To locate the biaxial strain in the (001) plane giving a maximum zone-centre phonon frequency without LO shift of 768.22 cm⁻¹ (within 2.00 cm⁻¹) for GeO2 (rutile), a series of PBE calculations was run in VASP 6.6.1. The grid of settings comprised 0, +0.8, +1.6 and +2.4 % only.

The first run, at 0 %, gave 786.08 cm⁻¹. A value that was too high came from the first run, which used an extreme setting. The remaining settings all lay on one side, so +1.6 % was taken next, with a result of 760.58 cm⁻¹. According to a linear estimate based on the last two runs, the target lay at about +1.12 %. The next run was therefore made at +0.8 %, giving 773.04 cm⁻¹. Although the target of 768.22 cm⁻¹ fell between the results of the adjacent settings +0.8 % and +1.6 %, neither was within the tolerance. The nearest result was 773.04 cm⁻¹, obtained with +0.8 %. Interpolating linearly gave an estimate of about +1.11 % for the target.